Calculations with PBEsol in VASP were used to establish the pressure at which Sc2SeO2 (I4/mmm) attained a volume per atom of 13.9 Å³, with a tolerance of 0.1 Å³. The grid of settings comprised 0, 5, 10 and 15 GPa only.

A first calculation was made at 0 GPa and gave 14.5 Å³. The result was too high. It is known that pressure lowers the volume per atom. The search therefore moved to 10 GPa, and this run gave 13.3 Å³.

A linear estimate from the last two runs placed the target near 5.0 GPa, so the next run was made at 5 GPa, the closest available setting. It gave 13.9 Å³. This met the target: at 5 GPa, the value was 13.9 Å³, after three runs in total.